Sought is the one among 15 crystals that contain tin whose Debye temperature equals 432.9 K within 20.0 K. Each candidate is calculated in turn with PBE using the unnamed code. Listed below is the mean nearest-neighbour distance for each candidate, as found in earlier calculations.

| candidate | structure | mean nearest-neighbour distance (Å) |
|---|---|---|
| ZrSn3S8 | R-3m | 2.600 |
| LiSn2BiO6 | P4/mmm | 2.188 |
| Sn4As3P | Pm-3m | 2.879 |
| SiGe2Sn | Cm | 2.483 |
| CuSn4 | Ccce | 2.806 |
| Si4Ge5Sn | I-4m2 | 2.458 |
| Ge3Sn | P-4m2 | 2.567 |
| SiGeSn2O8 | Immm | 1.880 |
| SnPb6Se7 | I4/mmm | 3.080 |
| Si7SnC8 | Pm | 1.904 |
| ZrSnTe | P4/nmm | 3.020 |
| Ge3Sn3N8 | P-6 | 1.915 |
| ZrHf2SnO8 | Cm | 2.073 |
| ZrSnC2 | P3m1 | 2.201 |
| Lu3ScAu4Sn4 | P-43m | 2.854 |

Earlier results for crystals that contain tin show that those with a larger mean nearest-neighbour distance mostly have a lower Debye temperature. This guides the choice of candidates. Starting with Si7SnC8, the calculation gives 956.6 K. Since the result is too high, the next candidate has a larger mean nearest-neighbour distance. SnPb6Se7, with 3.080 Å, gives 202.5 K. The last two results, joined by a straight line, point to a mean nearest-neighbour distance of about 2.721 Å. Taking CuSn4 (2.806 Å), the closest remaining, gives 166.2 K. With CuSn4, the result moved away from the target, so factors other than the mean nearest-neighbour distance play a part. The search goes on. With the value below the target, ZrSnC2 is tried next for its smaller mean nearest-neighbour distance of 2.201 Å. The result is 409.3 K. From a linear estimate through the last two results, the target lies near a mean nearest-neighbour distance of 2.142 Å. The closest remaining candidate is LiSn2BiO6, at 2.188 Å, which gives 440.4 K. With this crystal found, the search is complete after five runs.